Which strain along [100] under uniaxial stress brings the mean nearest-neighbour distance of Al5CuW2 (P4/mmm) to its target value

For Al5CuW2 (P4/mmm) we set out to find the strain along [100] under uniaxial stress at which its mean nearest-neighbour distance reaches 2.654 Å, within 0.001 Å, by calculation with r2SCAN in VASP. The set of settings we were able to run comprises -0.8, 0, +0.8 and +1.6 % and nothing else.

We began at 0 % and obtained 2.659 Å. The value obtained so far was too high, and since stretching a crystal usually moves its atoms apart, the search moved to -0.8 %, which gave 2.654 Å. This lies within the tolerance, so the search ended here after two runs.